We look for the biaxial strain in the (001) plane at which MnFe4 (I4/mmm) has a net spin moment per atom of 2.55 μB, within 0.01 μB, and run SCAN calculations in VASP to find it. We take the crystal structures from relaxations carried out with PBE. Runs exist only at the following settings: -2, -1, 0, +1 and +2 %.

The search begins at 0 %, which gives 2.78 μB.

Since the value is too high and one run gives no direction, the next run goes to -1 %. It returns 2.74 μB.

The result approaches the target but stops short, so we push on to -2 % and get 2.55 μB.

The target, 2.55 μB, is reached within the tolerance, and the search stops.

The following table records all runs from this section in the order they ran.

<table>
<tr><th>strain (%)</th><th>net moment per atom (μB)</th></tr>
<tr><td>0</td><td>2.78</td></tr>
<tr><td>-1</td><td>2.74</td></tr>
<tr><td>-2</td><td>2.55</td></tr>
</table>